The aim is to find, among 12 crystals that contain manganese, a crystal with a Debye temperature of 481.89 K, accepted within 10.00 K. Each candidate is calculated separately with PET-OMat-S, using UPET. The table below lists the volume per atom of each candidate, taken from earlier calculations.

| candidate | structure | volume per atom (Å³) |
|---|---|---|
| Mn2Co2N | Cmmm | 10.2 |
| MnCoNi4Pt2 | Pmm2 | 12.4 |
| MnCr5 | Cmmm | 11.5 |
| MnCr2Fe | P4/mmm | 11.3 |
| Mn2Fe2N | Cmmm | 10.3 |
| Mn5Si2 | R-3m | 11.0 |
| Mn2HgSi | P4/mmm | 14.2 |
| Mn3NiPdPt | Pmm2 | 14.2 |
| MnFe2Ni5Pd4 | Pmm2 | 12.8 |
| MnCoNiPt | Pmmm | 12.5 |
| Mn2CoNi5 | Pmmm | 11.2 |
| MnFeNi9Pd | P4mm | 11.4 |

Among crystals that contain manganese, a larger volume per atom has mostly gone with a lower Debye temperature in earlier results. This trend guides the choice of candidates.

For the first candidate, MnCoNi4Pt2, the calculation gives 383.67 K.

To bring the value up, the next candidate should have a smaller volume per atom. The choice is Mn2CoNi5, at 11.2 Å³, which gives 473.52 K.

This value matches 481.89 K within the tolerance, so this crystal is the one that was looked for.